Using PBE+D3(BJ) in VASP, we look for the strain along [100] under uniaxial stress at which TaMo3Te3S5 (Pm) reaches a volume per atom of 20.19 Å³, allowing a deviation of 0.01 Å³. We cannot choose the setting freely, because runs are possible only at 0, +0.8, +1.6 and +2.4 %.

A first calculation at 0 % yields 20.02 Å³. Our current result is too low. We know from physics that stretching a crystal usually gives it more volume. This points to +0.8 % as the next setting, and the calculation gives 20.11 Å³. A straight line through the last two runs reaches the target at about +1.51 %. The nearest setting available is +1.6 %, which gives 20.19 Å³. With this value inside the tolerance, the search is complete after three runs.

Each run mentioned above appears in the table that follows, in the sequence in which it was carried out.

| strain (%) | volume per atom (Å³) |
|---|---|
| 0 | 20.02 |
| 0.8 | 20.11 |
| 1.6 | 20.19 |